To find the strain along [0001] under uniaxial stress at which Ru4Ge3C (R3) has a density of 9.22 g/cm³ (within 0.01 g/cm³), calculations were run with optB88-vdW using VASP. Calculations exist at 0, +0.5, +1 and +1.5 %. Settings in between were not run.

A first run is made at 0 %. It gives 9.30 g/cm³. At this point the value is too high. The search continues on the side given by the fact that stretching a crystal usually lowers its density, which leads to +0.5 % and a result of 9.28 g/cm³.

The direction was right, but the step was too short. The next run, at +1.5 %, gives 9.22 g/cm³. This is within the tolerance, and the search ends after three runs.

For reference, every run mentioned so far is collected in the following table in the order it was carried out.

```
strain (%)  density (g/cm³)
0                      9.30
0.5                    9.28
1.5                    9.22
```